Question: which of 13 crystals of space group Cc reaches a minimum direct gap of 2.5 eV, within 0.1 eV? Candidates are taken one by one and calculated with LDA in VASP.

Here are the formation energies of all candidates, taken from earlier calculations.

```
candidate  formation energy (eV/atom)
Ga2InP3                        -0.338
MgCd2Se3                       -0.770
BaSeS                          -1.458
Li2GeS3                        -0.992
Al2Te3                         -0.379
Au2GeS3                        -0.127
Ag2GeS3                        -0.286
HfSiN2O                        -2.155
BeCd2Se3                       -0.606
Cu2GeS3                        -0.447
CaSeS                          -1.408
TiSiN2O                        -1.993
AlGa2P3                        -0.476
```

To choose among the candidates, we use what earlier results show for crystals of space group Cc: a higher formation energy mostly comes with a smaller minimum direct gap.

The first candidate is Ga2InP3, with a minimum direct gap of 1.4 eV. The result is too low. We move to a crystal with a lower formation energy, Li2GeS3 (-0.992 eV/atom), which gives 2.5 eV. Since this lies within the tolerance, the search ends with this crystal.